Which of 13 crystals that contain strontium has a density of states near the Fermi level of 0.469 states/eV per atom, within 0.020 states/eV per atom? The density of states near the Fermi level is calculated with r2SCAN in the unnamed code for one candidate at a time. For each candidate the mean nearest-neighbour distance is already known from earlier work of this kind and appears in the table that follows.

```
candidate     structure  mean nearest-neighbour distance (Å)
SrCuPdGe2         I-4m2                               2.6697
Sr2CuI2Cl4       I4/mmm                               2.5916
SrPd2       cubic Laves                               2.9374
Sr3ZnO            Pm-3m                               2.7929
SrAl2SnO6        P4/mmm                               1.9861
Sr2NiCuSb2        P-6m2                               2.8308
SrMg2AlIn          I4mm                               2.9387
Sr2NbPbO6        P4/mmm                               2.2116
BaSrTiNbO6        F-43m                               2.1670
SrNiGe3            I4mm                               2.5465
SrAlGe            P-6m2                               2.8020
SrAgO2           P4/mmm                               2.2467
BaSrIrO4           I4mm                               2.1678
```

The choice of candidates rests on earlier results for crystals that contain strontium: in these, a larger mean nearest-neighbour distance usually comes with a higher density of states near the Fermi level.

The calculation for the first candidate, Sr2NiCuSb2, yields 0.536 states/eV per atom. Too high a result calls for a smaller mean nearest-neighbour distance. The choice falls on SrCuPdGe2, whose mean nearest-neighbour distance is 2.6697 Å, and it gives 0.449 states/eV per atom. The result agrees with 0.469 states/eV per atom within the tolerance, which identifies this crystal as the one sought.